### Al3InP4 (P3m1): finding the biaxial strain in the (11-20) plane that gives the wanted volume per atom

Aim: find the biaxial strain in the (11-20) plane at which Al3InP4 (P3m1) has a volume per atom of 23.651 Å³, within 0.050 Å³. The runs use GFN1-xTB in tblite. The set-up allows 0, +1, +2 and +3 % only, so any answer has to come from one of these.

First run at 0 %: 22.734 Å³. Because stretching a crystal usually gives it more volume, and the current value is too low, +2 % is the setting to try next. It gives 23.319 Å³. A straight line through the last two runs reaches the target at about +3.1 %. The nearest setting available is +3 %, which gives 23.638 Å³. That is within the tolerance of the target, so the search stops here after three runs.